**Finding a crystal with a chosen mean nearest-neighbour distance among crystals of space group Pmn2_1**

This section records a search among 14 crystals of space group Pmn2_1 for one with a mean nearest-neighbour distance of 2.33 Å, with a tolerance of 0.02 Å. Candidates are calculated one after another with r2SCAN using the unnamed code.

The search is guided by the mean atomic mass, known for all candidates and given below.

| candidate | mean atomic mass (u) |
|---|---|
| Ga2AsP | 61.3 |
| HfNiSi2 | 73.3 |
| Ge3Sn | 84.1 |
| SiGeO4 | 27.5 |
| ZnAg2SiS4 | 54.7 |
| PdPtSi2 | 89.4 |
| Ag3AsS4 | 65.8 |
| TiWN | 81.9 |
| Li2ZnSiS4 | 29.4 |
| HfPtGe2 | 129.7 |
| MnCu2SiS4 | 42.3 |
| ZnCdSe2 | 83.9 |
| HgCdTe2 | 142.1 |
| CoAgSi2 | 55.7 |

Earlier results for crystals of space group Pmn2_1 show that those with a higher mean atomic mass mostly have a larger mean nearest-neighbour distance. This trend, which holds for crystals of space group Pmn2_1, guides the choice of candidates.

1. The first calculation, for ZnAg2SiS4, yields 2.25 Å.
2. Since the result falls short of the target, Ag3AsS4 is chosen next for its higher mean atomic mass of 65.8 u. Its value is 2.32 Å.

This is the crystal sought, as its value is close enough to 2.33 Å.